The question to be answered is at which strain along [0001] under uniaxial stress the Fermi velocity of HfTaN2 (P-6m2) reaches 5.033 ×10⁵ m/s, within 0.005 ×10⁵ m/s. It is answered by calculations with PBEsol in Quantum ESPRESSO 7.5. Calculations can be carried out at the following settings only: 0, +0.5, +1 and +1.5 %.

A starting value of 4.954 ×10⁵ m/s is obtained at 0 %. At the first setting, which lies at one end of those available, the value is too low. It follows that the next candidate is +1 %. This run gives 5.032 ×10⁵ m/s. This value is accepted, as it lies within the tolerance of the target.